## Screening zinc-doped crystals by substitution energy

Target: a substitution energy of -0.74 eV, within 0.10 eV. Candidates: 15 zinc-doped crystals. Each is calculated in turn with PET-OMat-S in UPET.

Earlier calculations give the change in volume per atom of each candidate:

| candidate | crystal structure | defect | change in volume (%) |
|---|---|---|---|
| Ga3CoCu | P3m1 | Zn-doped, cell of 30 atoms | 2.116 |
| AlInAsP | R3m | Zn-doped, cell of 28 atoms | -1.893 |
| Ga3InP4 | Amm2 | Zn-doped, cell of 32 atoms | -1.737 |
| AlAs | zinc blende | Zn-doped, cell of 32 atoms | 0.032 |
| InAg3 | Cmmm | Zn-doped, +0.5% biaxial strain in the (110) plane, cell of 32 atoms | -0.179 |
| GaBP2 | P3m1 | Zn-doped, cell of 36 atoms | -0.611 |
| NiPd | R-3m | Zn-doped, cell of 32 atoms | 0.605 |
| CoNi2RuSi8 | P2/m | Zn-doped, cell of 24 atoms | 2.526 |
| CoSi2 | fluorite | Zn-doped, cell of 24 atoms | 2.599 |
| BaMgF4 | Cmc2_1 | Zn-doped, cell of 24 atoms | 0.799 |
| TaAl5Rh4 | P4/mmm | Zn-doped, cell of 40 atoms | -0.009 |
| Ni | fcc | Zn-doped, cell of 27 atoms | 0.754 |
| AlInS3 | R32 | Zn-doped, cell of 30 atoms | -1.346 |
| KAuCl4 | P2_1/c | Zn-doped, cell of 24 atoms | -2.109 |
| SnP | rock salt | Zn-doped, cell of 32 atoms | -1.714 |

For zinc-doped crystals, earlier results link a larger change in volume per atom to a higher substitution energy in most cases, which helps pick the next candidate. Starting with Zn-doped Ga3CoCu gives 1.14 eV. Too high. Next comes Zn-doped InAg3, with a smaller change in volume per atom of -0.179 %. Result: 0.15 eV. Since the value is too high, Zn-doped SnP is tried next for its smaller change in volume per atom of -1.714 %. It gives 0.31 eV. Zn-doped SnP breaks the rule of thumb by moving away from the target. The change in volume per atom is not the only factor. The search continues from here. Since the value is too high, Zn-doped KAuCl4 is tried next for its smaller change in volume per atom of -2.109 %. It gives -0.74 eV. The result lies within the tolerance, so this is the crystal being sought.